Problem: at which pressure does the band gap of Ba2SrSi6N2O12 (P3) reach 4.85 eV, to within 0.02 eV? This is answered by calculations with PBE in CP2K. Structural relaxation had been carried out beforehand with r2SCAN. Only 0, 3, 6 and 12 GPa may be used as settings for the runs.

At 0 GPa the result is 4.75 eV.
Since the first run was already at an end of the range and came out too low, all remaining settings lie on one side. 6 GPa is next and gives 4.96 eV.
A linear estimate from the last two runs puts the target near 2.9 GPa. We take the closest setting, 3 GPa, and obtain 4.86 eV.
That is close enough to the target, so we stop here.